**Screening crystals of space group I-4m2 for a chosen maximum zone-centre phonon frequency without LO shift**

Which of 9 crystals of space group I-4m2 has a maximum zone-centre phonon frequency without LO shift of 630.04 cm⁻¹, within 10.00 cm⁻¹? The maximum zone-centre phonon frequency without LO shift is calculated with SevenNet-l3i5 in SevenNet 0.13.0, one candidate at a time. Known values of mean atomic mass for the candidates:

| candidate | mean atomic mass (u) |
|---|---|
| GeSb2Se4 | 90.29 |
| Si2Ge3Pb | 80.21 |
| AlCoCuIr | 85.42 |
| GdPdRuSi2 | 84.18 |
| Al5Sb3As2 | 65.00 |
| HfNbO4 | 55.90 |
| Al2InSb3 | 89.01 |
| SrCoNiAs2 | 71.02 |
| Si9C | 26.48 |

In earlier results for crystals of space group I-4m2, mean atomic mass and maximum zone-centre phonon frequency without LO shift mostly move in opposite directions, a higher mean atomic mass coming with lower values of maximum zone-centre phonon frequency without LO shift. The next candidate is chosen accordingly.

1. The search starts with GdPdRuSi2: 384.23 cm⁻¹.
2. Too low. Moving to a lower mean atomic mass, the next candidate is HfNbO4 (55.90 u), which yields 527.78 cm⁻¹.
3. That is too low, so a crystal with a lower mean atomic mass comes next: Si9C, with 26.48 u. It gives 624.98 cm⁻¹.

That meets the target of 630.04 cm⁻¹, and the search stops after three runs.